In this exercise, the minimum direct gap of 11 crystals that contain germanium is calculated candidate by candidate with PBEsol in the unnamed plane-wave code, until one is found at 1.183 eV within 0.100 eV.

Earlier work has established the formation energy of all candidates. The values are as follows.

```
candidate,structure,formation energy (eV/atom)
Mg2GeSnO6,C2/m,-2.05
ZrTiGe2O6,I4mm,-2.26
Ca2Ge,antifluorite,-0.62
MgTiGeO5,Amm2,-2.50
LiGeBO4,I-4,-2.16
Zr3Ge3N8,Imm2,-0.70
Zr2SiGeO8,Cmm2,-2.73
HfSiGe2O8,Pm,-2.36
ZrHfGe2O6,Pmm2,-2.31
ZrHfGe2O8,I-4,-2.66
Si7Ge,R3m,0.01
```

For crystals that contain germanium, earlier results indicate that the minimum direct gap is mostly smaller where the formation energy is higher. The choice of candidate is guided accordingly.

1. For ZrHfGe2O6, the first candidate, the minimum direct gap is found to be 1.897 eV.
2. The result exceeds the target. We therefore turn to Mg2GeSnO6, whose formation energy is higher at -2.05 eV/atom, and obtain 2.345 eV.
3. Contrary to the guide, the value for Mg2GeSnO6 departs from the target. The formation energy does not account for everything, and the search is continued. As the result is too high, we proceed to Ca2Ge, whose formation energy of -0.62 eV/atom is higher. The calculation gives 0.507 eV.
4. The result falls short of the target. We therefore turn to Zr3Ge3N8, whose formation energy is lower at -0.70 eV/atom, and obtain 1.152 eV.

The result matches the target of 1.183 eV within the tolerance, so this is the crystal we were looking for.